# Volume per atom of Cs2HgPdCl6 (I4/mmm) as a function of share of Cl replaced by I

The aim is to find the share of Cl replaced by I at which the volume per atom of Cs2HgPdCl6 (I4/mmm) reaches 33.820 Å³, within 0.600 Å³. This is determined with PW91 calculations in SIESTA. Runs are available at 0, 16.7, 50, 83.3 and 100 % and at no intermediate or further settings.

A first run at 0 % results in 31.304 Å³. The first run used a setting at one end of the available range, and the result was too low. Only settings on one side are therefore left, and 50 % was run next. It gave 38.057 Å³.

From the last two runs, a linear estimate gives roughly 19 %. The next run is therefore at 16.7 %, the nearest possible setting, and gives 33.548 Å³. This is sufficiently close to the target of 33.820 Å³, so the search ends after three runs.